The target is a formation energy of -2.44 eV/atom with a tolerance of 0.08 eV/atom, among 11 crystals of space group I4mm. Calculations use LDA in VASP 6.6.1, one candidate at a time.

The table lists the mean nearest-neighbour distance of each candidate, taken from earlier calculations.

| candidate | mean nearest-neighbour distance (Å) |
|---|---|
| RbLi2PbSe4 | 2.741 |
| HfTi2N2O | 2.078 |
| Cd4SnTe2S3 | 2.679 |
| GaBiTeO2 | 2.324 |
| YSc2In2N5 | 2.239 |
| ZnCd4Te2S3 | 2.575 |
| YSc2Al2N5 | 2.067 |
| Sr4BiSb | 3.328 |
| BaVCdO4 | 2.054 |
| YSc2Ga2N5 | 2.089 |
| MnFe2Co2 | 2.374 |

Earlier results for crystals of space group I4mm show that those with a larger mean nearest-neighbour distance mostly have a higher formation energy. This guides the choice.

MnFe2Co2 is calculated first and gives -0.05 eV/atom. Since the value exceeds the target, we pick BaVCdO4, with a smaller mean nearest-neighbour distance of 2.054 Å. Its result is -2.36 eV/atom. This crystal is the one that was looked for, so the search ends after two runs.